This search looks for the pressure that brings the Debye temperature of Zr (hcp) to 243.2 K within 0.4 K. All runs use PET-OMAD-S in UPET. Only the settings 0, 1.5, 3 and 4.5 GPa were available for the runs.

Starting at 0 GPa, the calculation gives 244.9 K.
A value above the target came from the very first run, which used an extreme setting. Only the settings on the opposite side are left, and 1.5 GPa is tried next, giving 243.3 K.
With this value inside the tolerance, the search stops after two runs.